This exercise looks for an elastic constant C44 of 163.9 GPa, within 6.0 GPa, among 13 crystals of space group R3m that contain nitrogen. Candidates are run one after the other with PET-OMat-S in UPET 0.3.1.

Known values of the formation energy from earlier calculations are given for all candidates in the table below.

```
candidate   formation energy (eV/atom)
ScAlGa2N4                        −0.78
Ga3In2N5                         −0.22
ScAl2GaN4                        −1.07
Hf2TiNb2N5                       −1.47
Ti3V2C2N3                        −1.20
Ga4InN5                          −0.36
GaBN2                            −0.48
TaMoN                            −0.50
AlCuBrN                           0.03
Al2In3P4N                        −0.25
Al3CoN                           −0.16
GaIn4As3N2                        0.13
Ge2SnN4                           0.11
```

Earlier results for crystals of space group R3m that contain nitrogen suggest a rule. Those with a higher formation energy mostly show a lower elastic constant C44, and this steers the choice. The search begins with GaBN2, which gives 129.2 GPa. Since the value is below the target, the next choice is ScAlGa2N4, whose formation energy is lower at −0.78 eV/atom. The result is 112.4 GPa. With ScAlGa2N4 the result got worse, contrary to the rule of thumb. This shows that the formation energy is only a rough guide. We continue. We need a higher value and therefore a lower formation energy. The next candidate, Ti3V2C2N3 (−1.20 eV/atom), yields 161.6 GPa. This crystal is the one that was looked for, and the search ends.